Aim of this series: the biaxial strain in the (0001) plane giving Zn2CdS3 (P3m1) an in-plane stress of −1.975 GPa within 0.200 GPa, found from runs with PBEsol in VASP 6.6.1. We could run the calculations at -1.6, -0.8, +0.8 and +1.6 %, and at no other settings.

Run 1 was made at −0.8 % and gave −1.002 GPa.

Result too high. Because more stretching needs more tensile stress, the search moved to −1.6 %, which returned −2.063 GPa.

The search ended here, since the result was inside the tolerance. Total: two runs.

An interpolation between the runs put the exact value of −1.975 GPa at about −1.534 %.